## Finding the strain along [0001] under uniaxial stress that gives SrCaO2 (R-3m) the wanted transverse strain

So, for SrCaO2 (R-3m), we're looking for the strain along [0001] under uniaxial stress where the transverse strain comes out at 0.30 %, within 0.06 %. Each run is an r2SCAN calculation in the unnamed plane-wave code. Here the choice is fixed in advance: a run is possible at -2.4, -1.2, +1.2 and +2.4 % and at no other setting.

We start at +1.2 % and get -0.28 %.

Here is the reasoning. The value is too low, and a crystal that is stretched in one direction usually shrinks across it. Following that, we pick -1.2 % and get 0.30 %.

Close enough to 0.30 %, and the search ends after two runs.